The task is to find which of 16 crystals with the zinc-blende structure has an elastic constant C12 of 160.2 GPa, within 4.0 GPa. The elastic constant C12 is calculated for one candidate at a time with MACE-MPA-0+D3(BJ) in MACE 0.3.16. Earlier calculations have already provided the volume per atom of these candidates. They are listed here.

| candidate | volume per atom (Å³) |
|---|---|
| GaSb | 28.7 |
| ZnSe | 22.8 |
| InAs | 28.7 |
| SnC | 15.7 |
| SiC | 10.3 |
| BSb | 18.3 |
| CdS | 25.3 |
| CdO | 16.7 |
| InSb | 34.8 |
| AlSb | 28.9 |
| GaP | 20.2 |
| MgSe | 26.1 |
| GeC | 12.1 |
| AlAs | 22.8 |
| ZnO | 12.2 |
| CdTe | 35.1 |

To choose the next candidate, the workflow relies on earlier results for crystals with the zinc-blende structure: in these, a larger volume per atom mostly comes with a lower elastic constant C12.

For the first candidate, InSb, the calculation gives 39.0 GPa. The result is below the target. We move to a crystal with a smaller volume per atom, GeC at 12.1 Å³, and obtain 129.3 GPa. That is too low, so the next candidate has a smaller volume per atom: SiC, with 10.3 Å³. It gives 158.9 GPa. This crystal therefore meets the target of 160.2 GPa, and the search is complete after three runs.